Adjustment of the in-plane stress of Ga2In2Se3S (P3m1) by variation of biaxial strain in the (0001) plane

The aim is to find the biaxial strain in the (0001) plane at which the in-plane stress of Ga2In2Se3S (P3m1) reaches -1.1 GPa, within 0.2 GPa. This is determined by calculations with PBE+D3(BJ) in the unnamed plane-wave code. The runs are restricted to the settings -2, -1, +1 and +2 %.

An initial calculation at -2 % resulted in -2.0 GPa. As the result is too low and more stretching needs more tensile stress, the search was moved accordingly. With +1 %, 0.9 GPa was obtained. A straight line through the last two runs reaches the target at about -1.1 %. The nearest available setting, -1 %, gave -1.0 GPa. With this result inside the tolerance, the search was concluded after three runs.